We look for the thickness of a film with (110) faces at which MgO (rock salt) has a surface energy of 2.293 J/m², within 0.006 J/m². The runs use PBE in VASP. The set of settings for which results can be obtained is limited to 4.5, 10.5, 16.5 and 22.5 Å.

A first calculation at 22.5 Å returns 2.164 J/m². The first run used a setting at one end of the range, and its value was too low. Only settings on one side remain, so the next run uses 16.5 Å. It gives 2.165 J/m². Not yet far enough. Continuing to 10.5 Å yields 2.169 J/m². Right direction, too short a step. The next run, at 4.5 Å, gives 2.294 J/m². The deviation from the target 2.293 J/m² is within the tolerance. The search ends here.

The following table gives all runs in chronological order.

```
thickness (Å)  surface energy (J/m²)
22.5                           2.164
16.5                           2.165
10.5                           2.169
4.5                            2.294
```